The question is at what share of Ge replaced by Sb the lattice parameter a of Y2MgGe2 (P4/mbm) equals 7.9637 Å, give or take 0.0400 Å. Each run is a PBEsol calculation in VASP. The available settings are 0, 25, 50, 75 and 100 %, and no others.

We start at 0 % and get 7.2013 Å. We started at the end of the range, and the result came out too low. That leaves settings on one side only. Next is 25 %, which gives 7.2972 Å.

The last step helped but fell short, so we go on to 75 %, which gives 7.7590 Å. Going by a straight line through the last two results, the target should be near 97 %. At 100 %, the nearest setting, we get 7.9618 Å. Good enough. The search is finished.